Locating the pressure at which Co3RuSi8 (R-3m) reached the desired volume per atom

The search concerned Co3RuSi8 (R-3m): at which pressure would its volume per atom be 12.93 Å³, within 0.02 Å³? It was carried out with r2SCAN in VASP. Only the settings 0, 2, 4, 6 and 8 GPa were open to calculation.

The search began at 0 GPa, where the value came out at 13.07 Å³. The current result was too high. As pressure lowers the volume per atom, the setting was moved to 2 GPa, where the value came out at 12.94 Å³. This result met the target of 12.93 Å³ within the tolerance, which ended the search after two runs.